**Searching crystals of four elements for a target volume per atom**

Among 13 crystals of four elements, the crystal with a volume per atom of 27.35 Å³, within 0.80 Å³, was searched for by calculating candidates individually with PBEsol in VASP.

The candidates and their known mean atomic masses are listed in the table below.

```
candidate	structure	mean atomic mass (u)
LiMnAgS2	I-4m2	47
TaPt2SnTe8	P2/m	143
BeAg2SnSe4	I-42m	82
TaWMoN3	P3m1	84
Co3PtSiGe3	Pm	77
Nd2AlFeO6	Fm-3m	47
Hf2SiPbO8	Imm2	60
Zn5PbTe5Se	P3m1	104
ScNbSn2O6	P4/mmm	47
ZnPbSbAs	I2_12_12_1	117
Mg3Zn2Se2S3	Cm	46
NiAgPdSn	P4/nmm	98
Al2B2PN3	Amm2	19
```

For crystals of four elements, previous calculations indicate that those with a higher mean atomic mass mostly also have a larger volume per atom, and the next candidate was chosen on this basis.

For the first candidate, NiAgPdSn, the calculation gave 15.21 Å³. To raise the value, a candidate with a higher mean atomic mass was selected. TaPt2SnTe8, with 143 u, gave 26.83 Å³. This crystal thus satisfies the target of 27.35 Å³ and concludes the search.